Consider LiAg (CsCl type). Calculations with r2SCAN in the unnamed plane-wave code are used to find the share of Li replaced by Ca at which its lattice parameter a equals 4.5356 Å, to within 0.0400 Å. In this exercise the calculations can be carried out only at the settings 0, 33.3, 66.7 and 100 %, so the answer must be chosen from among these values.

Our first run is made at 0 %, and it gives 4.4461 Å.
The first run sat at the very edge of the available settings, and its value came out too low. That leaves only one direction in which to move, so the next run uses 33.3 %. The result is 4.5592 Å.
The result is within the tolerance of the target, so we stop here, having made two runs.
To hit 4.5356 Å exactly, interpolation between the runs suggests a setting of about 26.4 %.